This study searches 11 crystals of space group R3 for a band gap of 3.9 eV within 0.2 eV. Each candidate is evaluated in turn with vdW-DF-cx as implemented in SIESTA. All structures had been optimised with LDA before the present calculations.

Each candidate is listed below together with its mean atomic mass, which is known beforehand.

| candidate | mean atomic mass (u) |
|---|---|
| Al5GaN6 | 24.06 |
| KLiTaNbO6 | 41.59 |
| ScAl5N6 | 21.99 |
| Fe3OsC4 | 50.73 |
| NaLiTaNbO6 | 39.98 |
| Sc3GaO6 | 30.06 |
| YAl5N6 | 25.65 |
| LiTaNbAgO6 | 48.47 |
| Fe3RuC4 | 39.58 |
| Al5InN6 | 27.81 |
| Fe6RuOsC8 | 45.15 |

Previous results for crystals of space group R3 reveal an inverse correlation: those with a higher mean atomic mass mostly exhibit a smaller band gap. This informs the order of evaluation.

1. The initial calculation, for NaLiTaNbO6, returns a band gap of 3.2 eV.
2. The result is below the target, so Fe3RuC4, with a lower mean atomic mass of 39.58 u, is calculated next and gives 0.2 eV.
3. With Fe3RuC4, the result diverges from the target despite the rule of thumb, suggesting that factors other than the mean atomic mass also play a role. The search goes on. Since the result lies below the target, the next candidate should have a lower mean atomic mass. The choice is Al5GaN6 (24.06 u), giving 4.0 eV.

Agreement with 3.9 eV is achieved within the tolerance, identifying this crystal as the one sought.